Finding the strain along [001] under uniaxial stress at which Na2SrGeS4 (I-42m) has a desired uniaxial stress

Calculations with PBEsol in GPAW were used to locate the strain along [001] under uniaxial stress at which the uniaxial stress of Na2SrGeS4 (I-42m) came to 0.99 GPa, within 0.10 GPa. Only the settings -3, -1.5, +1.5 and +3 % were available for the calculations.

The first run, at -1.5 %, gave -0.82 GPa. The next step followed from the fact that more stretching needs more tensile stress. Given that the value so far was too low, +1.5 % was evaluated and produced 0.73 GPa. Continuing in the same direction beyond the last setting, a run at +3 % gave 1.37 GPa. The search ended without a match. The neighbouring settings +1.5 % and +3 % bracketed the target of 0.99 GPa, yet both results were outside the tolerance. +1.5 % came closest, at 0.73 GPa, and a straight line between the two results reached the target at roughly +2.1 %.